Which of 9 crystals that contain manganese has a mean nearest-neighbour distance of 2.552 Å, within 0.030 Å? To find out, we calculate the mean nearest-neighbour distance for one candidate after another with MACE-MPA-0 in MACE.

Each candidate's mean atomic mass is known in advance, as shown in the following table.

```
candidate	structure	mean atomic mass (u)
MnPtGe	P4_2/mmc	108
VMn2BiO7	Cm	44
Mn3CoTe4	C2/m	92
MnGe	P2_13	64
Ta6MnCoC8	C2/m	81
Mn5Co3Pt2	P4/mmm	84
MnCoSeS	P-6m2	56
MnCrO4	P2_1/m	28
Mg2MnS3	I-4m2	33
```

To pick candidates, we rely on what earlier results for crystals that contain manganese show: those with a higher mean atomic mass mostly also have a larger mean nearest-neighbour distance.

For MnGe, the first candidate, the calculation yields 2.417 Å. Because the result is too low, we choose Mn5Co3Pt2 next, whose mean atomic mass of 84 u is higher. Its value is 2.561 Å. That matches the target of 2.552 Å closely enough, and this crystal is the one the search was after.